Target: a mean nearest-neighbour distance of 2.15 Å for Ba2HfTiO6 (Fm-3m), with a tolerance of 0.01 Å. We vary the pressure and calculate each case with PBE in CP2K. The settings we can actually compute are 0, 3, 6 and 12 GPa, and no others.

The first calculation is at 0 GPa, and it gives 2.20 Å. We are too high at the moment. We know that pressure usually brings the atoms closer together. That points to 3 GPa, which gives 2.19 Å. Drawing a line through the last two points puts the target near 15.0 GPa. We take 12 GPa, the closest option, and get 2.15 Å. The result matches 2.15 Å within the tolerance, which ends the search after three runs.

The table below lists every run described above, in the order they were made.

```
pressure (GPa)  mean nearest-neighbour distance (Å)
0                                              2.20
3                                              2.19
12                                             2.15
```